Screening of crystals that contain silicon for a target minimum direct gap

To identify a crystal with a minimum direct gap of 1.371 eV (tolerance 0.200 eV) among 12 crystals that contain silicon, rSCAN calculations were run in VASP 6.6.1 for one candidate at a time. For each candidate, the mean nearest-neighbour distance was already available from earlier calculations and is listed here.

\begin{tabular}{lr}
\hline
candidate & mean nearest-neighbour distance (Å) \\
\hline
SiO2 (I-42d) & 1.61 \\
HfNiSi (half-Heusler) & 2.49 \\
SnSiO4 (P2\_1) & 1.67 \\
Mg2In2CdSiO8 (Cm) & 1.92 \\
SiSn (zinc blende) & 2.61 \\
HfPtSi (half-Heusler) & 2.62 \\
TiSi2GeO8 (P3m1) & 1.66 \\
Si3GeO8 (Cmmm) & 1.78 \\
SiGe (R-3m) & 2.38 \\
ZrSi3Ge2N8 (C2) & 1.77 \\
SiC (Iba2) & 1.75 \\
SnSiO4 (I-4) & 1.67 \\
\hline
\end{tabular}

Candidates were selected using the trend found earlier for crystals that contain silicon: a larger mean nearest-neighbour distance mostly came with a smaller minimum direct gap.

The initial candidate, Si3GeO8, gave a minimum direct gap of 4.746 eV. The result was too high, so a crystal with a larger mean nearest-neighbour distance was chosen next: SiSn, with a mean nearest-neighbour distance of 2.61 Å. It gave 0.954 eV. According to a linear estimate, the target corresponded to a mean nearest-neighbour distance of about 2.52 Å. The next candidate was HfNiSi (2.49 Å), which gave 1.390 eV. This value agreed with the target of 1.371 eV within the tolerance, and the crystal was taken as the one sought.